Finding the biaxial strain in its plane at which Ge2Bi3SbTe8 (single layer) reaches a target ionisation energy

Calculations with HSE06@PBE in GPAW were used to determine the biaxial strain in its plane at which Ge2Bi3SbTe8 (single layer) attains an ionisation energy of 5.432 eV, within 0.040 eV. Prior to these calculations, all structures were relaxed with PBEsol. Only the settings -3, -1.5, 0, +1.5 and +3 % are accessible in the present set of runs.

At −3 %, the initial calculation yields 4.718 eV. 0 % was tried next, because the first run, made at the end of the range of settings, gave a value that was too low and left candidates on one side only. It gave 5.222 eV. The linear estimate from the last two runs is about +1.2 %. Choosing the nearest setting, +1.5 %, gives 5.325 eV. From a straight line through the two most recent points, the target lies at roughly +3.1 %. At +3 %, the closest setting available, we obtain 5.419 eV. No further settings were tried, as this value falls within the tolerance. The search thus required four runs.